### Selecting a crystal with a prescribed minimum direct gap from films that contain tin

To find a minimum direct gap of 0.91 eV within 0.08 eV among 8 films that contain tin, the candidates are calculated one by one with r2SCAN in the unnamed plane-wave code.

For each candidate, the mean nearest-neighbour distance is known from earlier calculations and is given below.

```
candidate       crystal structure                               film  mean nearest-neighbour distance (Å)
BeSnSb2(110)                I-42d                             10.7 Å                                2.535
ZnSnF6(10-10)                 R-3                              7.6 Å                                1.928
Li2SnF6(10-10)              P-31m                              8.7 Å                                1.941
GeSnSeS(11-20)                R3m                              4.0 Å                                2.544
Si3SnCl(100)                    –  13 Å, H-capped, Cl at the surface                                2.300
Sn2Te5(100)                  C2/m                             17.5 Å                                2.868
BeSnP2(110)                     –             10 Å, P at the surface                                2.236
Mg2SnO4(100)                 Pbam                             13.0 Å                                1.995
```

Among films that contain tin, a larger mean nearest-neighbour distance mostly goes with a smaller value of minimum direct gap, according to earlier results. The search makes use of this. The first candidate is Li2SnF6(10-10), with a minimum direct gap of 6.55 eV. Because the result is too high, Sn2Te5(100) is calculated next. Its mean nearest-neighbour distance of 2.868 Å is larger, and it yields 0.88 eV. This crystal fulfils the condition, which concludes the search.